Which of 11 crystals that contain nickel has a longitudinal speed of sound of 3.92 km/s, within 0.03 km/s? The longitudinal speed of sound is calculated for one candidate at a time with EAM in LAMMPS. For each candidate, the mean nearest-neighbour distance is already known from earlier calculations. The values follow.

\begin{tabular}{lr}
\hline
candidate & mean nearest-neighbour distance (Å) \\
\hline
CoNiPt2 (Cmmm) & 2.603 \\
FeNiCuPd (Pmm2) & 2.554 \\
Ni2Cu5 (C2/m) & 2.519 \\
CoNiPt (P4/nmm) & 2.498 \\
CoNi2Pt (R-3m) & 2.507 \\
Co2Ni8PdPt (Pm) & 2.473 \\
AlNiWMo (F-43m) & 2.718 \\
Fe3Ni8Pt (Pmmm) & 2.493 \\
Co3Ni3Pd4 (Cm) & 2.538 \\
Al2Ni5Pt (I4/mmm) & 2.589 \\
Ta2Ni (I4/mcm) & 2.566 \\
\hline
\end{tabular}

For crystals that contain nickel, earlier results link mean nearest-neighbour distance and longitudinal speed of sound. A larger mean nearest-neighbour distance usually comes with a lower longitudinal speed of sound. The next candidate is chosen on this basis. The search starts with CoNiPt, whose longitudinal speed of sound is 4.31 km/s. The value is too high. So the next pick is Ta2Ni, whose mean nearest-neighbour distance is larger, at 2.566 Å. It gives 3.92 km/s. This is the crystal sought. The search took two runs.